Here 10 crystals of space group P4/nmm are searched for a bulk modulus of 27 GPa, within 2 GPa, with one candidate at a time calculated by PBEsol in Quantum ESPRESSO. Earlier calculations provide the volume per atom for every candidate, as collected in the following table.

```
candidate  volume per atom (Å³)
KMnSb                     27.31
CsMnSb                    31.52
TiVAs                     15.40
RbMnSb                    29.56
PbClF                     19.77
BaZnAsF                   20.81
RbLiS                     22.82
CaIF                      23.76
BaCuSF                    18.36
SrClF                     19.22
```

For crystals of space group P4/nmm, earlier results indicate that the bulk modulus is mostly lower where the volume per atom is larger. The search uses this as a guide.

To begin with, BaZnAsF is calculated and yields 56 GPa.

That is too high, so a crystal with a larger volume per atom comes next: CaIF, whose volume per atom is 23.76 Å³. It gives 20 GPa.

On a straight line through the two latest results, the target lies near a volume per atom of 23.19 Å³. Among the remaining candidates, RbLiS (22.82 Å³) is closest and yields 27 GPa.

Since this is within the tolerance of the target value, this crystal is the one that was looked for, found after three runs.